At which biaxial strain in the (11-20) plane does the volume per atom of GaInAsP (P3m1) come to 24.33 Å³, within 0.03 Å³? Calculations with PET-OMat-S+D3(BJ) in UPET answer this. The settings that can be run are -0.5, 0, +0.5 and +1 %, and nothing in between.

We start at -0.5 % and obtain 24.10 Å³.

So far the result is too low, and it is known that stretching a crystal usually gives it more volume. The search therefore continues with +0.5 % and obtains 24.41 Å³.

Next comes 0 %, between -0.5 % and +0.5 %, whose results lie on either side of the target. It gives 24.26 Å³.

In the end, neither 0 % nor +0.5 % gives a result within the tolerance, although 24.33 Å³ lies between their results and the two settings are neighbours. The closer one is 0 %, at 24.26 Å³. A straight line through both results hits the target near +0.23 %.

All the runs from this section are collected in the following table, in the order they were carried out.

| strain (%) | volume per atom (Å³) |
|---|---|
| -0.5 | 24.10 |
| 0.5 | 24.41 |
| 0 | 24.26 |